Finding the pressure that gives Sr2ZrRuO6 (P4/mmm) the wanted lattice parameter c

The question here is at which pressure the lattice parameter c of Sr2ZrRuO6 (P4/mmm) reaches 8.023 Å, within 0.006 Å. I answer it with calculations using PET-OMat-S in UPET. The calculations can be set up at 0, 2, 4 and 8 GPa, and at no other settings.

First run: at 0 GPa, the value is 8.139 Å.

The value so far is too high. Since pressure usually shortens the lattice parameters, the next run moves to 4 GPa, which gives 8.076 Å.

A linear estimate from the last two points puts the target near 7.4 GPa. I run at 8 GPa, the closest setting, and get 8.021 Å.

This lies within the tolerance of the target, so the search ends here.

The runs described so far are listed below in the order in which they were done.

\begin{tabular}{lr}
\hline
pressure (GPa) & c (Å) \\
\hline
0 & 8.139 \\
4 & 8.076 \\
8 & 8.021 \\
\hline
\end{tabular}